## A crystal with a given band gap among crystals that contain zirconium

Goal: a band gap of 2.52 eV ± 0.10 eV among 13 crystals that contain zirconium. Candidates are calculated one by one (PBEsol, GPAW). All structures had been relaxed with PBE first.

Known mean atomic mass of each candidate:

```
candidate             mean atomic mass (u)
ZrTiSn2O6 (Pmm2)                        47
ZrSiO4 (Pmc2_1)                         31
BaZrSe3 (P6_3/mmc)                      93
ZrHf2C3 (Cmmm)                          81
ZrRu (CsCl type)                        96
ZrSnO4 (I4_1/amd)                       46
SrCaZrTiO6 (I-4)                        36
BaZrAl2O6 (I-42m)                       38
BaZr2GeO6 (Pmm2)                        49
Sc3ZrHf2FeTe2 (Amm2)                    99
ZrTi3O8 (Pm)                            30
ZrAlNi (P-62m)                          59
BaZrGa2Pb2 (Amm2)                      130
```

In earlier results for crystals that contain zirconium, mean atomic masses and band gaps mostly move in opposite directions, a higher mean atomic mass going with a smaller band gap. This guides the choice.

First: ZrRu, giving 0.00 eV.

Too low, hence ZrSnO4, with mean atomic mass 46 u, which is lower. It gives 2.46 eV.

This is the crystal sought. The search took two runs.